For FeCoMo4B4 (P4/m), the share of Mo replaced by Cr is to be found at which the mean nearest-neighbour distance equals 2.0768 Å within 0.0010 Å. Runs are made with PBE in Quantum ESPRESSO. Runs are limited to the following settings: 0, 25, 50, 75 and 100 %.

The first run, at 25 %, gives 2.0801 Å. This is too high. Since one run does not show which direction to take, a second run is made at 0 %, giving 2.1210 Å. Since the last step increased the distance to the target, the search is turned to 75 %, where 2.0329 Å is obtained. Since the target falls between the values obtained at 25 % and 75 %, a run is made at 50 %, between them, giving 2.0773 Å. The result agrees with the target, 2.0768 Å, to within the tolerance. The search is therefore stopped. Interpolation between the calculated points places exactly 2.0768 Å at roughly 50.3 %.